# Adjusting the strain along [010] under uniaxial stress to reach a wanted volume per atom in SiGe3O8 (C2)

The volume per atom of SiGe3O8 (C2) depends on the strain along [010] under uniaxial stress. We look for the strain along [010] under uniaxial stress at which it equals 14.442 Å³, within 0.020 Å³. All runs use r2SCAN in VASP. Runs are possible only at the settings -2, -1, 0, +1 and +2 %.

A first calculation at −2 % yields 14.342 Å³. Physics helps here: stretching a crystal usually gives it more volume. The current value is too low. So we move to 0 %. Its result is 14.518 Å³. A linear estimate from the last two runs gives about −0.9 %. The nearest setting we can use is −1 %. There the value is 14.431 Å³. This lies within the tolerance, so we are done.